The task is to find the biaxial strain in the (0001) plane at which the volume per atom of SiC (P6_3mc) reaches 10.74 Å³, within 0.03 Å³. This is answered by calculations with PBE in VASP. Only the settings -1.6, -0.8, 0, +0.8 and +1.6 % are available for the runs.

Starting at 0 %, the calculation gives 10.50 Å³. With the value too low, the choice of the next setting follows from physics: stretching a crystal usually gives it more volume. The run at +1.6 % gives 10.80 Å³. The target falls between the values obtained at 0 % and at +1.6 %. A run at +0.8 %, between these settings, gives 10.65 Å³. The search ends without a setting that reaches 10.74 Å³ within the tolerance. Between the neighbouring settings +0.8 % and +1.6 % the target is crossed, but neither result is close enough. Of the two, +1.6 % comes closest with 10.80 Å³. Interpolating linearly gives about +1.28 %.